Runs with PET-OMat-S+D3(BJ) in UPET 0.3.1 are used to determine the thickness of a film with (100) faces at which MgSiN2 (Pna2_1) has a mean nearest-neighbour distance of 1.767 Å, within 0.002 Å. The settings open to calculation are limited to 5.3, 7.9, 10.6 and 13.2 Å.

The first run, at 10.6 Å, gives 1.780 Å.

Too high, but with only one point the direction is unclear. A second run at 5.3 Å gives 1.747 Å.

The target lies between the results at 5.3 Å and 10.6 Å, so the next run is at 7.9 Å, between the two. It gives 1.766 Å.

This lies within the tolerance, so the search ends here.